## Search over biaxial strain in the (001) plane for a specified density of YB6 (Pm-3m)

This entry records a search for the biaxial strain in the (001) plane at which YB6 (Pm-3m) has a density of 3.57 g/cm³, to within 0.01 g/cm³. All runs use PBEsol in the unnamed code. It should be recorded that runs were possible at 0, +1.5, +3 and +4.5 % and at no other settings.

The series began at 0 %, with a result of 3.77 g/cm³.

Given that stretching a crystal usually lowers its density, a value that is too high indicates on which side the next setting should lie. Accordingly, +3 % was chosen and gave 3.57 g/cm³. This result falls within the accepted tolerance around the target of 3.57 g/cm³. No further setting was tested.